Among 14 crystals of space group Cm that contain phosphorus, the task is to identify a crystal whose mean nearest-neighbour distance equals 2.6567 Å within 0.0090 Å. Each candidate in turn is calculated with SevenNet-l3i5 in SevenNet 0.13.0.

The known values of the mean atomic mass for the candidates are collected in the following table.

```
candidate,mean atomic mass (u)
GaIn5SbAs4P,91.35
AlGa6As5P2,62.99
Ga2In4As5P,83.69
Al2GaAsP2,43.43
AlGa5PN5,39.72
AlGa4SbAs3P,68.34
Ga2InP3,57.86
AlIn2As2P,72.91
AlGa2As2P,57.87
AlGa2InP4,50.64
GaInBiP,106.12
GaInSbP,84.32
Ga4Sb2AsP,78.54
In3SbAsP,95.35
```

Earlier results for crystals of space group Cm that contain phosphorus indicate that a higher mean atomic mass mostly goes together with a larger mean nearest-neighbour distance. The choice of candidates was based on this.

The first calculation is made for Ga4Sb2AsP and gives 2.4740 Å.

The value falls short of the target, and the search therefore moves to a higher mean atomic mass. For In3SbAsP, with a mean atomic mass of 95.35 u, the result is 2.6559 Å.

The result agrees with the target of 2.6567 Å within the tolerance, and the search among the crystals ends here.